This entry searches 16 crystals of space group P4mm that contain selenium for a maximum zone-centre phonon frequency without LO shift of 318.50 cm⁻¹ within 7.00 cm⁻¹. Each candidate is calculated in turn with PBEsol in VASP. Each candidate with its known mean atomic mass:

| candidate | mean atomic mass (u) |
|---|---|
| CsNa2CuSe2 | 66.73 |
| Na2Ag2TeSe | 78.05 |
| Sr2Au2SeSF2 | 89.78 |
| NaLiAu2Se2 | 96.97 |
| Cu2Ag2TeSe | 91.57 |
| SrHfSb2Se2 | 111.26 |
| Pb2TeSe | 155.24 |
| Na2Cu2TeSe | 63.27 |
| Li2Cu2TeSe | 57.92 |
| K2Ag2TeSe | 83.42 |
| Mg2ZnCdSe4 | 67.79 |
| NaLiAg2Se2 | 67.27 |
| Mg2ZnHgSe4 | 78.81 |
| NaLiCu2Se2 | 52.49 |
| Na2Zn2SeC | 44.62 |
| Cu3Se2 | 69.72 |

The candidates are crystals of space group P4mm that contain selenium. Earlier results for crystals of space group P4mm that contain selenium indicate that a higher mean atomic mass mostly comes with a lower maximum zone-centre phonon frequency without LO shift, and this guides which candidate is tried. The search begins with NaLiAg2Se2, whose maximum zone-centre phonon frequency without LO shift comes out at 206.89 cm⁻¹. Below target, so a lower mean atomic mass is needed. Na2Zn2SeC, at 44.62 u, gives 488.26 cm⁻¹. The last two results, joined by a straight line, point to a mean atomic mass of about 58.29 u. Of the remaining crystals, Li2Cu2TeSe (57.92 u) is nearest, with 314.58 cm⁻¹. The value lies within the tolerance, so this crystal is the answer to the search.